Finding the biaxial strain in the (0001) plane at which ZnSnN2 (R3m) reaches a target volume per atom

The question here is at which biaxial strain in the (0001) plane the volume per atom of ZnSnN2 (R3m) reaches 13.27 Å³, within 0.04 Å³. Calculations with r2SCAN in VASP 6.6.1 are used to answer it. Within this work, runs are possible at -2, -1, 0, +1 and +2 % and at no other settings.

A first run is made at 0 % and gives 13.63 Å³. It is known that stretching a crystal usually gives it more volume. With the present value too high, the next run therefore uses -2 %, which yields 13.26 Å³. Here the tolerance is met, and the search stops after two runs in total. An interpolation between the runs puts exactly 13.27 Å³ at about -1.95 %.